Using LAMMPS and Stillinger-Weber, a series of runs was performed on ZnSe (wurtzite) to locate the pressure at which its change in volume per atom equals -2.129 % within 0.300 %. The available settings are limited to 1, 2, 3 and 4 GPa.

At 4 GPa, the initial calculation yields -5.462 %.

With the first run at the outermost setting and its value too low, only settings on the opposite side are left to consider. The next run, at 3 GPa, gives -4.319 %.

A straight line through the last two runs reaches the target at about 1.1 GPa. The nearest available setting, 1 GPa, gives -1.564 %.

As 1 GPa and 3 GPa enclose the target, the search continues at 2 GPa, where the value is -3.016 %.

Between the adjacent settings 1 GPa and 2 GPa, the results bracket the target of -2.129 %, yet both lie outside the tolerance. The best available choice is therefore 1 GPa, which gives -1.564 %. By linear interpolation, the target corresponds to about 1.4 GPa.

The following table gives all runs described above, in the order in which they were made.

| pressure (GPa) | change in volume (%) |
|---|---|
| 4 | -5.462 |
| 3 | -4.319 |
| 1 | -1.564 |
| 2 | -3.016 |